**The density of Mn3Ge (P6_3/mmc) as a function of pressure: search for the target value**

The pressure at which the density of Mn3Ge (P6_3/mmc) reaches 9.224 g/cm³ within 0.030 g/cm³ is sought. It is determined by SOGGA calculations with VASP. Runs are restricted to 0, 4, 8, 12 and 16 GPa, and no other settings can be used.

Starting at 8 GPa, the result is 8.939 g/cm³.

It is known that pressure raises the density. With the current value too low, 12 GPa was therefore chosen next, and 9.076 g/cm³ was obtained.

The linear estimate based on the last two runs is 16.3 GPa. Taking the nearest available setting, 16 GPa, yields 9.210 g/cm³.

This result lies within the tolerance of the target value, so no further runs were made.